## Search over biaxial strain in the plane normal to [111] for a target shortest interatomic distance of Sr (fcc)

Runs with PBEsol in the unnamed code were carried out on Sr (fcc) to find the biaxial strain in the plane normal to [111] that gives a shortest interatomic distance of 4.204 Å, within 0.001 Å. Only the settings -2.5, -2.08, -1.67, -1.25, 0, +0.83, +1.25, +1.67, +2.08 and +2.5 % are available for the runs.

A first run was made at 0 %, giving 4.188 Å. It is known that stretching a crystal usually moves its atoms apart. As the current value is too low, +2.08 % is chosen for the next run, and a value of 4.201 Å is obtained.

Drawing a straight line through the last two results gives about +2.56 % for the target. At +2.5 %, the nearest setting available, 4.204 Å was found. The tolerance is met, so the search is ended here.